Selecting among crystals of space group P4mm by density

The aim is to find, among 12 crystals of space group P4mm, one whose density equals 7.9 g/cm³ within 0.4 g/cm³. Candidates are calculated one at a time with PBEsol, using VASP 6.6.1.

Below, each candidate is listed with its known mean atomic mass.

| candidate | mean atomic mass (u) |
|---|---|
| BaTiSe3 | 84.42 |
| NaTi2PC | 32.34 |
| CrFeNiCu | 57.52 |
| KTi2PC | 35.56 |
| TiNbPtRu | 109.23 |
| TiCr2MoC2 | 45.31 |
| IrWMoO9 | 51.33 |
| Na2Zn2SbAs | 62.24 |
| Mn2Zn2SbAs | 72.89 |
| NbAlPtRu | 104.01 |
| Al3CoPtIr | 87.86 |
| Mn6ZnAgCN | 52.89 |

For crystals of space group P4mm, earlier results indicate that the density is mostly higher where the mean atomic mass is higher. This trend guides the search. Al3CoPtIr is calculated first and gives a density of 11.2 g/cm³. This is above the target, so a crystal with a lower mean atomic mass is next: Na2Zn2SbAs, with 62.24 u. It gives 4.7 g/cm³. A straight line through the two most recent results meets the target at a mean atomic mass near 74.85 u. The nearest remaining candidate, Mn2Zn2SbAs with 72.89 u, gives 7.8 g/cm³. This matches the target of 7.9 g/cm³, so the search ends with this crystal.